Tuning the density of Ga2InP3 (P3m1) by biaxial strain in the (11-20) plane

Task: find the biaxial strain in the (11-20) plane at which Ga2InP3 (P3m1) has a density of 4.60 g/cm³ ± 0.01 g/cm³, using PET-OMAD-S in UPET. Calculations are limited to the settings -3.6, -2.4, -1.2 and 0 %.

The first run, at 0 %, gives 4.40 g/cm³. The current result is too low. Because stretching a crystal usually lowers its density, the step goes to -1.2 %. It gives 4.47 g/cm³.

From a straight line through the last two points, the target lies at about -3.4 %. At -3.6 %, the nearest available setting, the run gives 4.60 g/cm³. The result is close enough to 4.60 g/cm³, and the search ends here.